Here is how I found the share of As replaced by P at which GaAlAs2 (Pmn2_1) has a maximum zone-centre vibration frequency of 416.2 cm⁻¹, to within 2.0 cm⁻¹. All runs were done with PBEsol in VASP 6.6.1. I should add that I can only run the calculations at 0, 25, 50, 75 and 100 % and at nothing in between.

To begin with I tried 25 %, which gave 409.6 cm⁻¹. This was below the target, but with only one run I could not tell which direction to take, so I tried 75 % next and got 436.0 cm⁻¹. Because the target falls between the values at 25 % and 75 %, the obvious next setting was 50 %, which gave 414.8 cm⁻¹. Since this lies within the tolerance, the search was complete after three runs. An interpolation between the runs puts exactly 416.2 cm⁻¹ at around 51.7 %.